**Determination of the pressure that yields a prescribed band gap in NaInO2 (R-3m)**

At which pressure does the band gap of NaInO2 (R-3m) come to 4.072 eV, within 0.040 eV? This is determined below with HSE06@PBE in GPAW. The geometries used here had been obtained beforehand by relaxation with PBE. The settings considered here are restricted to 0, 5, 10 and 20 GPa.

Starting at 0 GPa, the calculation gives 3.293 eV. The first calculation used the setting at one end of the range and gave a value below the target. The search was accordingly restricted to the remaining side, where 10 GPa yielded 3.743 eV. A straight line through the last two runs reaches the target at about 17.3 GPa. The nearest available setting, 20 GPa, gives 4.080 eV. The target is thus reached within the tolerance, and the search was completed after three runs.